For PbS (rock salt), the strain along [001] under uniaxial stress is varied until the calculated uniaxial stress equals -2.4 GPa within 0.2 GPa. All runs use LDA in VASP. Calculations are available only at the settings -1.5, -0.75, +0.75 and +1.5 %.

The search begins at +1.5 %, where the result is 2.3 GPa. The value so far is too high. Since more stretching needs more tensile stress, the next run used +0.75 %, which gave 1.2 GPa. A linear estimate from the last two results places the target near -1.70 %. The closest setting that can be used is -1.5 %, and it yields -2.5 GPa. Since this value is within the tolerance of the target value, no further runs are needed.

All of the runs described so far are collected in the following table in the order in which they were made.

```
strain (%)  uniaxial stress (GPa)
1.5                           2.3
0.75                          1.2
-1.5                         -2.5
```